### Tuning the density of PbS (rock salt) by strain along [110] under uniaxial stress

At what strain along [110] under uniaxial stress does PbS (rock salt) have a density of 7.791 g/cm³, within 0.006 g/cm³? LDA runs in SIESTA are used to find out. The available settings are -1.5, 0, +1.5 and +3 %, and nothing in between can be run.

Run one: 0 %, giving 7.825 g/cm³.

The value so far is too high. Since stretching a crystal usually lowers its density, the next setting is +3 %. It gives 7.754 g/cm³.

By a linear estimate, the target lies near +1.4 %. The next run uses the nearest setting, +1.5 %, and returns 7.790 g/cm³.

With 7.790 g/cm³, the run at +1.5 % meets the target. This took three runs in all.